Finding the strain along [1-100] under uniaxial stress that gives MgAl (R-3m) a chosen mean nearest-neighbour distance

We look for the strain along [1-100] under uniaxial stress that brings the mean nearest-neighbour distance of MgAl (R-3m) to 2.9937 Å, within 0.0010 Å, using PBE calculations in CP2K. Only the settings -3, -2, -1 and 0 % are available for runs.

At 0 % the first run gives 3.0009 Å. -2 % is chosen next, because the value is too high and stretching a crystal usually moves its atoms apart. It gives 2.9840 Å. Drawing a straight line through the last two results puts the target near -0.9 %. The run at -1 %, the nearest setting, gives 2.9933 Å. The target 2.9937 Å is met within the tolerance, and the search ends.

Every run made so far is collected below, earliest first.

```
strain (%)  mean nearest-neighbour distance (Å)
0                                        3.0009
-2                                       2.9840
-1                                       2.9933
```